### Finding a suitable density of states near the Fermi level among crystals that contain selenium

In this example we search 12 crystals that contain selenium for one with a density of states near the Fermi level of 0.57 states/eV per atom, within 0.02 states/eV per atom. Each candidate's density of states near the Fermi level is calculated in turn with LDA in SIESTA. The crystal structures used here had already been relaxed with r2SCAN, which is a different method. The following table gives the mean atomic mass of each candidate. These values are already known.

| candidate | structure | mean atomic mass (u) |
|---|---|---|
| Ti5Se4 | I4/m | 62 |
| Nb5Se3S | Cm | 82 |
| Bi2Se3 | R-3m | 131 |
| CoCu2SnSe4 | I-42m | 78 |
| NiSe | NiAs type | 69 |
| TiCoCu2Se4 | I-42m | 69 |
| CoCu2PbSe4 | I-42m | 89 |
| Au3BiSe4 | C2/m | 139 |
| TaNbSe8 | P422 | 91 |
| Ti5Se3S | Cm | 56 |
| HfCoCu2Se4 | I-42m | 85 |
| Cu3Se2 | P-42_1m | 70 |

Among crystals that contain selenium, a higher mean atomic mass has mostly gone with a lower density of states near the Fermi level in earlier results, and this helps us decide what to try next.

Our first calculation is for Ti5Se4, and it gives 0.75 states/eV per atom. We are above the target, so we go to Nb5Se3S, whose mean atomic mass is higher at 82 u. This gives 0.55 states/eV per atom. The result is near enough to 0.57 states/eV per atom, and this crystal is the one we wanted.